I want to find the biaxial strain in the (0001) plane at which S (P3_121) has a minimum direct gap of 2.19 eV, within 0.01 eV. For this I use PBE+D3(BJ) in Quantum ESPRESSO 7.5. Runs are possible at 0, +0.75, +1.5 and +2.25 %, and at no other settings.

Starting at 0 %, I find 2.11 eV. Since the first run sat at the edge of the range and fell short, I can only move in one direction. I take +0.75 % and obtain 2.14 eV.

A linear estimate based on the last two runs points to about +2.00 %. At +2.25 %, the nearest available setting, the result is 2.22 eV. The linear estimate from the last two runs is about +1.69 %. The nearest setting I can use is +1.5 %, and there I obtain 2.19 eV. This is close enough to the target of 2.19 eV, and the search ends after four runs.